### A target minimum direct gap among crystals of space group P2_1/m

Which of 8 crystals of space group P2_1/m has a minimum direct gap of 1.134 eV, within 0.020 eV? To find out, we run PBE calculations in GPAW 26.7.0, one candidate per run. These calculations start from structures relaxed earlier with another method, namely PBE+D3(BJ).

Already known for each candidate is its mean atomic mass, shown below.

| candidate | mean atomic mass (u) |
|---|---|
| BiSbSe2I2 | 123.7 |
| TiS3 | 36.0 |
| HfS3 | 68.7 |
| CdSnO2 | 65.8 |
| BiSbSe2Br2 | 108.1 |
| BiSbSe2Cl2 | 93.3 |
| ZrS3 | 46.9 |
| ZnSnO2 | 54.0 |

Here is what guides the choice: among crystals of space group P2_1/m, a higher mean atomic mass mostly goes with a larger minimum direct gap, going by earlier results. We start with CdSnO2, whose minimum direct gap comes out as 0.975 eV. Below the target. Next is HfS3, whose mean atomic mass is higher at 68.7 u, giving 1.144 eV. So this is the crystal we were looking for.